Which of 13 crystals that contain zinc has a mean nearest-neighbour distance of 2.54 Å, within 0.05 Å? The mean nearest-neighbour distance is calculated with MACE-MPA-0 in MACE 0.3.16, one candidate at a time. The mean atomic mass, already known, is listed for each candidate:

| candidate | mean atomic mass (u) |
|---|---|
| Zn2TeSe (Amm2) | 84 |
| Mg2ZnO3 (P6_3mc) | 27 |
| Nb4ZnPbC2 (P-6m2) | 84 |
| LiZn (Cmmm) | 36 |
| ScZn3InO6 (R3m) | 41 |
| MgZn6SnO8 (Cm) | 41 |
| Mg3ZnO4 (P3m1) | 25 |
| ZnSnPb4Te6 (P-3m1) | 148 |
| ZnSnP2 (I-42d) | 62 |
| ZnPb (CsCl type) | 136 |
| ZnCdGe2O6 (R3) | 42 |
| MgTaZnRe (F-43m) | 114 |
| ZnAl2FeNi2 (Pm) | 49 |

Among crystals that contain zinc, a higher mean atomic mass has mostly gone with a larger mean nearest-neighbour distance in earlier results, and the choice follows this.

1. The first run, for Mg2ZnO3, gives 1.99 Å.
2. The result is too low. Zn2TeSe, with the higher mean atomic mass of 84 u, follows and gives 2.56 Å.

This matches 2.54 Å within the tolerance, so this crystal is the one looked for.